# Crystals that contain carbon: locating a target density

Among 12 crystals that contain carbon, which has a density of 5.6 g/cm³, within 0.3 g/cm³? We calculate the density for one candidate after another with LDA in SIESTA.

Each candidate's mean atomic mass, known in advance, is given below.

| candidate | structure | mean atomic mass (u) |
|---|---|---|
| Ta2WCN2 | Amm2 | 97.6 |
| Ti3TaNb2C6 | P-6m2 | 48.5 |
| TiC | WC type | 29.9 |
| Ta3Ge2Pb3C4 | P3m1 | 113.1 |
| WC | wurtzite | 97.9 |
| NbAlC2 | P4/mmm | 36.0 |
| Si3C5 | P-43m | 18.0 |
| WMoC2 | P-3m1 | 76.0 |
| WSiC2 | P3m1 | 59.0 |
| TiMoCN | R3m | 42.5 |
| GeC3 | P-4m2 | 27.2 |
| Mo6BC3 | Amm2 | 62.3 |

In earlier results for crystals that contain carbon, crystals with a higher mean atomic mass mostly have a higher density. This rule, which applies to crystals that contain carbon, directs the search.

For Ti3TaNb2C6, the first candidate, the calculation gives 7.2 g/cm³.

The value exceeds the target, so the choice moves to a lower mean atomic mass. NbAlC2 (36.0 u) gives 5.8 g/cm³.

Since this agrees with the target 5.6 g/cm³, the crystal sought has been found.